# Adjusting the share of S replaced by Te to set the lattice parameter a of MoSeS (single layer)

For MoSeS (single layer), we search for the share of S replaced by Te that brings the lattice parameter a to 3.3317 Å within 0.0090 Å. Each run is an r2SCAN calculation in VASP. We can run the calculation at 0, 25, 50, 75 and 100 %, and at no other setting.

We start at 75 % and obtain 3.3855 Å. The result lies above the target, but a single run says nothing about the direction. A second run at 25 % gives 3.2895 Å. A straight line through the last two runs reaches the target at about 47 %. The nearest available setting is 50 %, which gives 3.3269 Å. That is close enough to the target of 3.3317 Å, and the search stops after three runs.